The aim was to find, among 12 films that contain zinc, a crystal whose ionisation energy is 5.45 eV to within 0.03 eV. Each candidate was calculated separately using PBEsol in GPAW.

From earlier calculations, the mean nearest-neighbour distance is already available for all candidates:

```
candidate,crystal structure,film,mean nearest-neighbour distance (Å)
ZnSnP2(110),I-42d,6.0 Å,2.38
ZnCd2Te2S(11-20),P3m1,6.5 Å,2.54
ZnGeP2(110),I-42d,5.8 Å,2.30
ZnSe(11-20),wurtzite,11.9 Å,2.40
ZnF2(110),rutile,10.0 Å,1.99
ZnS(10-10),wurtzite,13.1 Å,2.28
Zn2AsI(11-20),P3m1,6.2 Å,2.44
Mg3Zn5Ge2O10(11-20),–,"8 Å, Ge at the surface",1.98
MgZnSe2(110),I-42d,8.2 Å,2.43
ZnCdTe2(110),I-42d,6.7 Å,2.62
ZnCd2Te3(11-20),P3m1,6.7 Å,2.68
ZnHgSeS(11-20),P3m1,8.0 Å,2.38
```

The choice of the next candidate is guided by earlier results for films that contain zinc, in which a larger mean nearest-neighbour distance mostly coincided with a lower ionisation energy.

The calculation for ZnSnP2(110), the first candidate, gives 5.19 eV. Too low, so ZnGeP2(110) was next, as its mean nearest-neighbour distance of 2.30 Å is smaller. The result was 5.40 eV. Draw a straight line through the last two points. It reaches the target at a mean nearest-neighbour distance of roughly 2.28 Å. ZnS(10-10), at 2.28 Å, is the closest match left. It gives 5.97 eV. After three runs, the search has not found a suitable crystal. The results and the guiding rule place the wanted mean nearest-neighbour distance between 2.28 Å and 2.30 Å, yet no candidate left to try lies in that interval. The nearest value came from ZnGeP2(110), with 5.40 eV.